Finding a target estimated Vickers hardness among crystals that contain antimony

Which of 12 crystals that contain antimony has an estimated Vickers hardness of 4.83 GPa, within 0.07 GPa? I calculate the estimated Vickers hardness with PET-MAD-S 1.6 in UPET 0.3.1, one candidate at a time. From earlier calculations I already know the mean nearest-neighbour distance of every candidate:

<table>
<tr><th>candidate</th><th>mean nearest-neighbour distance (Å)</th></tr>
<tr><td>Al3GaSb3As (R3m)</td><td>2.5690</td></tr>
<tr><td>AlGa4Sb5 (Imm2)</td><td>2.6593</td></tr>
<tr><td>GaInSbP (Pmm2)</td><td>2.5250</td></tr>
<tr><td>Ga2In2SbP3 (R3m)</td><td>2.4757</td></tr>
<tr><td>GaB2SbAs2 (P3m1)</td><td>2.1463</td></tr>
<tr><td>Ga6Sb4AsP (Cm)</td><td>2.4895</td></tr>
<tr><td>Al4Sb3As (Amm2)</td><td>2.5807</td></tr>
<tr><td>Ga3SbAsP (Imm2)</td><td>2.4628</td></tr>
<tr><td>Al2Ga3Sb3P2 (Imm2)</td><td>2.4681</td></tr>
<tr><td>Al4Sb2AsP (Cm)</td><td>2.4857</td></tr>
<tr><td>Al3GaSbAs3 (R3m)</td><td>2.4978</td></tr>
<tr><td>Ga4Sb3As (P-43m)</td><td>2.5616</td></tr>
</table>

I choose the candidates using a trend from earlier results: among crystals that contain antimony, the estimated Vickers hardness is mostly lower where the mean nearest-neighbour distance is larger.

I start with AlGa4Sb5. The calculation gives 4.18 GPa.

Too low. The next candidate should have a smaller mean nearest-neighbour distance, so I pick Al4Sb3As (2.5807 Å), which gives 4.38 GPa.

A straight line through the last two results puts the target at a mean nearest-neighbour distance of about 2.4039 Å. Of the candidates left, Ga3SbAsP comes nearest (2.4628 Å), and it gives 6.01 GPa.

By a straight line through the two latest results, the target should lie at a mean nearest-neighbour distance near 2.5482 Å. The remaining crystal closest to this is Ga4Sb3As (2.5616 Å). Its result is 4.81 GPa.

This is the crystal I was after, which ends the search.